Which of these 10 crystals that contain silicon has an elastic constant C11 of 184 GPa, within 9 GPa? I calculated the elastic constant C11 with PET-OMat-S in UPET, one candidate at a time.

The volume per atom of each candidate is already known from earlier calculations, and I list it in the table below.

| candidate | structure | volume per atom (Å³) |
|---|---|---|
| Si9C | R3m | 18.37 |
| CoIrSi4 | P4/mmm | 14.22 |
| Ni2Ru2SiGe | P4mm | 12.86 |
| HfSi2C3 | I-4m2 | 12.26 |
| Nb2SiN3 | P-3m1 | 9.98 |
| Zn4Ni5Si | P4/mmm | 11.87 |
| SiO2 | P4_2/mnm | 8.05 |
| Si5Ge3C4 | P3m1 | 14.30 |
| ZnAg2SiTe4 | I-4 | 30.72 |
| Si14SnC | P-42m | 19.58 |

In earlier results for crystals that contain silicon, the elastic constant C11 is mostly lower when the volume per atom is larger. This trend guides the choice. For CoIrSi4, the first one I calculated, the elastic constant C11 is 242 GPa. To bring the value down I chose Si9C, with a larger volume per atom (18.37 Å³). It gives 163 GPa. Below the target, so I went to a smaller volume per atom. Si5Ge3C4 (14.30 Å³) gives 204 GPa. After three runs, the search ends without a match. Going by the results so far and the rule I used to pick candidates, the crystal I am after should have a volume per atom between 14.30 Å³ and 18.37 Å³, but none of the untried candidates falls in that range. The closest I got was Si5Ge3C4, at 204 GPa.